**Finding a target band gap among crystals that contain phosphorus**

Calculations with LDA in GPAW with local orbitals are used to identify which of 12 crystals that contain phosphorus reaches a band gap of 0.5 eV, within 0.1 eV, by taking the candidates one at a time. Before these calculations, the crystal structures had been relaxed with a different method, namely PBEsol. Each candidate's mean atomic mass, known beforehand, appears in the table that follows.

| candidate | mean atomic mass (u) |
|---|---|
| Al2InBSbP3 (Pmm2) | 49.3 |
| Ga2InP3 (P3m1) | 57.9 |
| GaPO4 (I-4) | 27.4 |
| Al2InBSb3P (Amm2) | 72.0 |
| GaInP2 (Pmn2_1) | 61.6 |
| AlGa2P3 (P3m1) | 43.2 |
| BaSrPI (R3m) | 95.7 |
| LiMgP (half-Heusler) | 20.7 |
| CaMg2P2 (P-3m1) | 30.1 |
| Al2InBSb2P2 (Pmm2) | 60.6 |
| InP (zinc blende) | 72.9 |
| Ga2SbP3 (P3m1) | 59.0 |

The choice of candidates is guided by what earlier results show for crystals that contain phosphorus, namely that those with a higher mean atomic mass mostly have a smaller band gap.

We start with Ga2InP3, for which the calculation gives 0.8 eV. Being above the target, the result points toward a higher mean atomic mass, so we calculate GaInP2 (61.6 u) and find 0.9 eV. Contrary to the rule of thumb, GaInP2 takes us further from the target. The mean atomic mass evidently does not decide everything, and we carry on. Since the value lies above the target, we turn to a crystal with a higher mean atomic mass, namely InP with 72.9 u, and obtain 0.5 eV. This is within the tolerance around the target of 0.5 eV, so the crystal sought has been found.